Problem: from 15 crystals that contain gallium, find a crystal with a transverse speed of sound of 2.936 km/s (tolerance 0.070 km/s). The transverse speed of sound is computed with LDA in CP2K for one candidate at a time.

Earlier calculations have already determined the mean nearest-neighbour distance of each candidate. These values are listed here.

```
candidate     structure  mean nearest-neighbour distance (Å)
GaIn2As2P         I-4m2                                 2.50
Al2Ga2SbAs3          Pm                                 2.46
Ga4TeSeS2            Pm                                 2.36
Al3GaSb2As2          Pm                                 2.49
YGa3         Cu3Au type                                 2.95
Ga2InBiO6         P-3m1                                 2.00
AlGa2As2P          P3m1                                 2.39
Al2GaInO6            R3                                 1.90
Al2GaInS6            R3                                 2.38
Ga4Sb3P           P-43m                                 2.48
AlGa2N3           I-4m2                                 1.91
AlGaIn2O6         P-6m2                                 1.95
GaN            wurtzite                                 1.94
Ga4SbAsP2         P-42m                                 2.41
Al2GaAs2P         I-4m2                                 2.40
```

For crystals that contain gallium, earlier results suggest that a larger mean nearest-neighbour distance usually comes with a lower transverse speed of sound, so the choice follows that trend.

First, AlGa2N3 is calculated, with a transverse speed of sound of 4.655 km/s.

The last value is too high. Choosing a larger mean nearest-neighbour distance leads to Al3GaSb2As2, with a mean nearest-neighbour distance of 2.49 Å, which gives 2.841 km/s.

Linear estimate from the last two results: the target should lie at a mean nearest-neighbour distance near 2.46 Å. The closest remaining candidate is Al2Ga2SbAs3, with 2.46 Å. Its result is 2.941 km/s.

Since this value is within the tolerance of the target, the crystal is the one sought, found after three runs.